Among 10 crystals of space group R3m, one with a band gap of 1.3 eV, within 0.2 eV, is sought. Candidates are calculated one at a time with sX-LDA in VASP. The structures used here are those relaxed with r2SCAN. Each candidate's mean atomic mass is known beforehand and listed below.

| candidate | mean atomic mass (u) |
|---|---|
| BaZrPI | 97 |
| AlGa2In2P5 | 55 |
| Cd5Se4S | 91 |
| SrZrPI | 84 |
| Na3TaSe3S | 65 |
| InN | 64 |
| ZnSiO3 | 28 |
| VGa3O7 | 34 |
| AlGa2In2As5 | 77 |
| CaZrPI | 72 |

The choice is guided by earlier results for crystals of space group R3m: where the mean atomic mass is higher, the band gap is mostly smaller.

The first candidate is ZnSiO3, with a band gap of 4.0 eV. The result is too high, so InN follows, with a higher mean atomic mass of 64 u. It yields 0.2 eV. A linear estimate from the last two results places the target near a mean atomic mass of 54 u. The closest remaining candidate is AlGa2In2P5, at 55 u, giving 1.3 eV. With 1.3 eV, AlGa2In2P5 meets the target. The search took three runs.